We have 8 crystals of space group P4mm that contain oxygen. We want one with a density of states near the Fermi level of 0.29 states/eV per atom, give or take 0.01 states/eV per atom. Each candidate is calculated separately with PBE in GPAW. Before these calculations, the structures were relaxed. The method used for that step was PBEsol. Here are the candidates with their mean atomic mass. These values are known in advance.

| candidate | mean atomic mass (u) |
|---|---|
| BaYFeCuO5 | 47.3 |
| BaYMnCuO5 | 47.2 |
| LiSnO3 | 34.7 |
| BaYCrCuO5 | 46.9 |
| BaNb2PbO6 | 62.6 |
| VPbO3 | 61.2 |
| ReMoO6 | 47.3 |
| VCdO3 | 42.3 |

Earlier results for crystals of space group P4mm that contain oxygen show a trend. Those with a higher mean atomic mass mostly have a lower density of states near the Fermi level. We use this to guide our choice. First we calculate BaYFeCuO5. The result is 0.23 states/eV per atom. The result is below what we want. We turn to BaYCrCuO5, which has a lower mean atomic mass of 46.9 u. Its calculation gives 0.29 states/eV per atom. So this crystal matches the target of 0.29 states/eV per atom. We can stop the search now.